Which of 11 films that contain selenium has an ionisation energy of 5.061 eV, within 0.050 eV? We calculate the ionisation energy with PBE+D3(BJ) in GPAW, one candidate at a time. The crystal structures used here come from an earlier relaxation with PBEsol. For each candidate, the band gap is already known from previous calculations. The table collects these values.

```
candidate         crystal structure                    film  band gap (eV)
Zn2TeSe(10-10)                    –  7 Å, Se at the surface            1.9
ZnCdSe2(11-20)                  R3m                  10.3 Å            1.5
ZnCdSeS(11-20)                  R3m                   8.0 Å            1.9
Cd4Se3S(10-10)                    –  15 Å, S at the surface            1.2
BiSb3Te5Se(010)                  Cm                   4.3 Å            1.2
BeCdSeS(11-20)                  R3m                   5.8 Å            2.3
Zn2CdSe2S(11-20)               P3m1                  10.1 Å            1.7
Zn3Se2S(100)                 Cmc2_1                  17.6 Å            2.0
Sb4Te5Se(010)                  C2/m                   4.2 Å            1.2
Cd2Hg3Te4Se(100)               Imm2                   9.1 Å            0.9
MgZnSe2(11-20)                  R3m                   6.1 Å            2.3
```

For films that contain selenium, previous results indicate that band gap and ionisation energy mostly rise together, so that a larger band gap points to a higher ionisation energy. This serves as a guide in the search.

1. For BeCdSeS(11-20), our first candidate, the calculation yields 5.979 eV.
2. Too high a value calls for a smaller band gap. With 1.5 eV, ZnCdSe2(11-20) fits, and its calculation yields 5.633 eV.
3. This result is too high, so we turn to a crystal with a smaller band gap: Cd2Hg3Te4Se(100), whose band gap is 0.9 eV. It gives 5.092 eV.

Here the result agrees with the target of 5.061 eV, which identifies this crystal as the one sought.